The aim is to find, among 16 films with (100) faces that contain molybdenum, one whose surface energy comes to 2.963 J/m², within 0.080 J/m². I ran MACE-MPA-0 in MACE for one candidate at a time.

Here are the candidates with their mean nearest-neighbour distance, as found in earlier calculations:

| candidate | crystal structure | film | mean nearest-neighbour distance (Å) |
|---|---|---|---|
| TiMoC(100) | I-4m2 | 8.5 Å | 2.0523 |
| NbWMo(100) | Fmm2 | 8.0 Å | 2.6503 |
| WMo4(100) | C2/m | 19.4 Å | 2.6977 |
| Ti2Mo2CN3(100) | Imm2 | 5.7 Å | 2.0208 |
| MoP2(100) | C2/m | 3.7 Å | 2.4595 |
| W2MoSi6(100) | C2/m | 7.8 Å | 2.5631 |
| TiMoSi2Ge2(100) | C2 | 6.3 Å | 2.5577 |
| VCo2MoSi2(100) | Pmn2_1 | 3.5 Å | 2.3436 |
| Mo3B2(100) | P4/mbm | 6.0 Å | 2.0822 |
| WMo3(100) | C2/m | 13.3 Å | 2.7000 |
| TiMo5(100) | P2/m | 11.0 Å | 2.6239 |
| WMo2(100) | Fmmm | 4.7 Å | 2.6538 |
| Sr2NiMoO6(100) | I4/m | 5.6 Å | 1.9729 |
| WMo(100) | Cmmm | 7.9 Å | 2.6786 |
| MoSiGe(100) | Pmn2_1 | 10.1 Å | 2.5405 |
| WMoN2(100) | Imm2 | 5.7 Å | 2.0539 |

I chose candidates using a trend from earlier results for films with (100) faces that contain molybdenum. Within this group, a larger mean nearest-neighbour distance is mostly accompanied by a higher surface energy.

1. The first candidate was Sr2NiMoO6(100). Its surface energy came out as 0.881 J/m².
2. That is too low, so I moved to a crystal with a larger mean nearest-neighbour distance: WMo3(100), at 2.7000 Å. It gave 2.908 J/m².

Since this result is within the tolerance, I stopped here. This is the crystal the search was for.